Which of 10 crystals of space group R3m has a band gap of 4.1 eV, within 0.1 eV? We calculate the band gap one candidate at a time with LAK in VASP. The calculations start from structures that had already been relaxed with HSE06. Each candidate's mean atomic mass, already known, appears in the table below.

| candidate | mean atomic mass (u) |
|---|---|
| MgHg2PbTe4 | 142.89 |
| AlBN2 | 16.45 |
| Cd4HgTe4Se | 123.96 |
| SnPb4TeSe4 | 139.10 |
| ZnAlSbTe | 85.43 |
| ZnS | 48.72 |
| AlCdAsSe | 73.32 |
| ZnCd4Te4Se | 110.44 |
| BeHg2PbTe4 | 140.97 |
| ZnAlAsSe | 61.56 |

Among crystals of space group R3m, a higher mean atomic mass has mostly gone with a smaller band gap in earlier results, which helped direct the search. Starting with Cd4HgTe4Se, the calculated band gap is 0.5 eV. With the result too low, the search moves to AlBN2, whose mean atomic mass of 16.45 u is lower, and obtains 4.2 eV. This crystal therefore meets the target of 4.1 eV, which completes the search after two runs.